Mean nearest-neighbour distance of ScAlP2 (P3m1) as a function of pressure

The aim is the pressure giving ScAlP2 (P3m1) a mean nearest-neighbour distance of 2.39 Å, within 0.01 Å, found by PBE calculations in VASP 6.6.1. The runs are restricted to 0, 1, 2 and 4 GPa.

The first run, at 0 GPa, gives 2.43 Å. The value so far is too high. Since pressure usually brings the atoms closer together, the next run uses 1 GPa, which gives 2.42 Å. A straight line through the last two runs reaches the target at about 4.0 GPa, and the nearest available setting, 4 GPa, gives 2.39 Å. As this lies within the tolerance, no further runs are needed. The search took three runs.

The runs described above are listed below in the order performed.

```
pressure (GPa),mean nearest-neighbour distance (Å)
0,2.43
1,2.42
4,2.39
```